Searching films that contain indium for a target electron affinity

Using MS2 in GPAW, candidates from 13 films that contain indium are calculated one after the other until one has an electron affinity within 0.050 eV of 4.412 eV. Structures were relaxed beforehand with PBEsol.

Earlier calculations already give the band gap of every candidate, listed below.

| candidate | crystal structure | film | band gap (eV) |
|---|---|---|---|
| Ga3InP4(010) | Cm | 9.8 Å | 1.2 |
| GaIn3As2P2(010) | Cm | 4.2 Å | 1.8 |
| AlGaInAs3(11-20) | P3m1 | 8.2 Å | 1.3 |
| In2O3(0001) | R-3c | 9.7 Å | 1.7 |
| GaIn2N3(110) | – | 11 Å, Ga at the surface | 0.5 |
| In2BN3(110) | – | 11 Å, B at the surface | 0.3 |
| InCuSeS(11-20) | P3m1 | 8.0 Å | 0.7 |
| In2SbAs(110) | – | 9 Å, Sb at the surface | 0.7 |
| InAs(110) | zinc blende | 12.9 Å | 0.8 |
| InN(110) | – | 11 Å, In at the surface | 0.5 |
| Ga5In2N7(110) | – | 11 Å, In at the surface | 0.3 |
| In3SbAs2(11-20) | P3m1 | 6.6 Å | 0.3 |
| AlIn2N3(110) | – | 11 Å, Al at the surface | 0.5 |

Within films that contain indium, earlier results mostly pair a larger band gap with a smaller electron affinity. The selection follows this. AlIn2N3(110) is calculated first and gives 4.886 eV. Too high. Next is InCuSeS(11-20), which has a larger band gap (0.7 eV), giving 4.411 eV. Close enough to 4.412 eV. This crystal is the one, found after two runs.